Crystals of four elements: search for a crystal with the required elastic constant C12

This record covers a search among 12 crystals of four elements for an elastic constant C12 of 138.31 GPa within 5.00 GPa. The elastic constant C12 of each candidate was calculated individually, using PET-OMat-S in UPET 0.3.1. The table below records the volume per atom of each candidate, as obtained in earlier calculations.

| candidate | structure | volume per atom (Å³) |
|---|---|---|
| BaLa3Sb3S | P-6m2 | 40.011 |
| CdPb2Te2Se | P-3m1 | 31.307 |
| NaLi2LaP2 | P-3m1 | 19.220 |
| YSc2Ga2N5 | R-3m | 11.452 |
| MgTiIn2S6 | R3 | 21.168 |
| Si2Ge2PbC5 | R3m | 12.681 |
| ZrInCoAu | P4mm | 18.285 |
| Mg4ZnCdO6 | P-3m1 | 10.390 |
| ZrTiNbN3 | I4mm | 11.059 |
| Al2GaBN4 | I-4 | 9.581 |
| MgZn2Hg2Te5 | I-4m2 | 33.393 |
| Ga8SbAs2P5 | R3m | 22.630 |

The choice was guided by earlier results for crystals of four elements, among which a larger volume per atom mostly went with a lower elastic constant C12.

The first candidate was NaLi2LaP2, with an elastic constant C12 of 26.06 GPa. Since the value fell short of the target, Mg4ZnCdO6 was chosen for its smaller volume per atom of 10.390 Å³. The result was 91.09 GPa. With the result too low, the search moved to a smaller volume per atom: Al2GaBN4 (9.581 Å³), which gave 149.25 GPa. Result: no crystal found. The rule used for the search, together with the results obtained, indicated a volume per atom between 9.581 Å³ and 10.390 Å³. None of the candidates not yet tried lay within those limits. The closest was Al2GaBN4, at 149.25 GPa. In total, three runs were made.